We looked for a crystal with a work function of 4.59 eV, within 0.06 eV, among 12 films that contain zinc. Each candidate was calculated in turn with PBEsol in VASP 6.6.1. The table below lists the mean nearest-neighbour distance of the candidates, taken from earlier calculations.

| candidate | crystal structure | film | mean nearest-neighbour distance (Å) |
|---|---|---|---|
| MgZnAg6(100) | – | 8 Å, Zn at the surface | 2.774 |
| ZnNiSn2(10-10) | P-3m1 | 14.4 Å | 2.533 |
| Zn4Ni3Ag(010) | Cmmm | 6.0 Å | 2.447 |
| Zr3TiZnPt(100) | – | 11 Å, Ti at the surface | 2.697 |
| Mn2ZnAl(110) | P4/mmm | 5.8 Å | 2.558 |
| Mg2Zn(001) | C2/m | 21.3 Å | 2.750 |
| ZnFeNi2(110) | Pmmm | 4.1 Å | 2.357 |
| ZnSnSb2(001) | – | 14 Å, Sb at the surface | 2.872 |
| ZnCuSe2(11-20) | R3m | 7.8 Å | 2.329 |
| LiZn(110) | CsCl type | 10.7 Å | 2.604 |
| Ca2MgZnPd(100) | Imm2 | 8.7 Å | 2.706 |
| Na6ZnSn2(010) | C2/m | 5.4 Å | 2.844 |

In choosing among the candidates, use was made of earlier results for films that contain zinc: those with a larger mean nearest-neighbour distance had mostly shown a smaller work function. A first calculation, for LiZn(110), gave a work function of 3.62 eV. Since the result was too low, the search moved to ZnFeNi2(110), a crystal with a smaller mean nearest-neighbour distance of 2.357 Å. Its value was 4.79 eV. A linear estimate from the last two results placed the target near a mean nearest-neighbour distance of 2.399 Å. The closest remaining candidate was Zn4Ni3Ag(010), with 2.447 Å, which gave 4.56 eV. The crystal examined last was accordingly the one being looked for.